Which of 13 films with (100) faces has an ionisation energy of 5.386 eV, within 0.100 eV? The ionisation energy is calculated with LDA in GPAW, one candidate at a time. Mean nearest-neighbour distance for each candidate, from earlier calculations:

| candidate | crystal structure | film | mean nearest-neighbour distance (Å) |
|---|---|---|---|
| Si3Ge2C(100) | I-4m2 | 3.6 Å | 2.07 |
| GaTlSe2(100) | I4/mcm | 7.8 Å | 2.60 |
| GeO2(100) | rutile | 8.8 Å | 1.85 |
| In3As2P(100) | C2 | 6.3 Å | 2.55 |
| Bi2Se3(100) | Pnma | 11.6 Å | 2.75 |
| LiAgS(100) | Cmcm | 9.0 Å | 2.35 |
| HfSnO4(100) | Cmmm | 10.1 Å | 2.00 |
| Zn3SeS2(100) | Imm2 | 7.6 Å | 2.26 |
| LiZrSiP(100) | P4/nmm | 3.5 Å | 2.39 |
| HfTiO4(100) | I-4m2 | 7.7 Å | 1.89 |
| CsPbBr3(100) | I4/mcm | 4.0 Å | 2.98 |
| KAuCl4(100) | I4/mcm | 3.5 Å | 2.41 |
| Ga2S3(100) | Imm2 | 12.6 Å | 2.23 |

Among films with (100) faces, a larger mean nearest-neighbour distance has mostly gone with a lower ionisation energy in earlier results, and the choice follows this.

The first run, for LiZrSiP(100), gives 3.974 eV. The result is too low. HfSnO4(100), with the smaller mean nearest-neighbour distance of 2.00 Å, follows and gives 7.592 eV. A linear estimate places the target near a mean nearest-neighbour distance of 2.24 Å. Of the remaining candidates, Ga2S3(100) (2.23 Å) is closest and yields 6.139 eV. The last two results, joined by a straight line, point to a mean nearest-neighbour distance near 2.35 Å. LiAgS(100), at 2.35 Å, comes nearest and gives 5.405 eV. This is the crystal sought. The search took four runs.